# Searching crystals that contain platinum for a target mean nearest-neighbour distance

The aim is to find a crystal among 13 crystals that contain platinum whose mean nearest-neighbour distance is 2.564 Å, accurate to 0.020 Å. Candidates are run one at a time with PBEsol in VASP.

The mean atomic mass of all candidates is already available, as shown in the following table.

```
candidate    structure  mean atomic mass (u)
GdYPt2Sb2          R3m                 146.6
CsKPtC2           P2/m                  78.2
Ni3PtSi8         Pm-3m                  49.7
PdPtPbSb          P3m1                 157.6
Ti3Pt3Si2Ge      P-62m                  95.3
PtIrSi2         Pmn2_1                 110.9
BaSrPt2AsP       P-3m1                 120.2
Hg2Pt           P4/mmm                 198.8
Au2Pt         P6_3/mmc                 196.3
PtWMoSi3          Amm2                  93.2
Pt4Si3Ge        Cmc2_1                 117.2
Fe13Pt3         P4/mmm                  82.0
CoPtSiGe        Pmn2_1                  88.7
```

The choice is guided by earlier results for crystals that contain platinum, in which candidates with a higher mean atomic mass mostly have a larger mean nearest-neighbour distance.

A first calculation, for Fe13Pt3, yields a mean nearest-neighbour distance of 2.485 Å. Since the value is too low, a crystal with a higher mean atomic mass comes next. That is PtWMoSi3, at 93.2 u, and it yields 2.557 Å. That makes this the crystal we were after, and the search is complete.